The aim here is to find the strain along [100] under uniaxial stress for which Sc3InN4 (P2_1/m) has a transverse strain of 0.336 %, within 0.030 %, using PBE calculations in Quantum ESPRESSO. Runs are limited to -1.5, -0.75, +0.75 and +1.5 %, and no intermediate settings are available.

The first run, at -0.75 %, gives 0.165 %. Physically, a crystal that is stretched in one direction usually shrinks across it. As the value so far is too low, the next run was made with -1.5 %, which yields 0.336 %. This agrees with the target of 0.336 % within the tolerance, and the search ends after two runs.